The task is to find which of 12 crystals of space group P6/mmm has a volume per atom of 14.650 Å³, within 0.300 Å³. The volume per atom is calculated for one candidate at a time with AM05 in VASP 6.6.1.

The known mean atomic mass of the candidates is as follows.

| candidate | mean atomic mass (u) |
|---|---|
| Zr | 91.22 |
| YCu5 | 67.77 |
| Ti | 47.87 |
| FeGe | 64.24 |
| LaIr3Ge2 | 143.47 |
| LaPt5 | 185.72 |
| AlP2 | 29.64 |
| MoGe | 84.29 |
| VB2 | 24.19 |
| In2Ni3Sn | 87.40 |
| YPt5 | 177.38 |
| Hg | 200.59 |

In crystals of space group P6/mmm, the volume per atom is mostly larger when the mean atomic mass is higher, as earlier results show. The search uses this trend to pick candidates.

The first candidate is Ti, with a volume per atom of 16.422 Å³.

The result lies above the target. Next is VB2, whose mean atomic mass of 24.19 u is lower, and the calculation gives 7.657 Å³.

From the last two results, a linear estimate puts the target at about 43.08 u in mean atomic mass. Among those left, AlP2 is nearest at 29.64 u, and its result is 14.776 Å³.

With this value inside the tolerance, the crystal is the one sought, and the workflow finishes after three runs.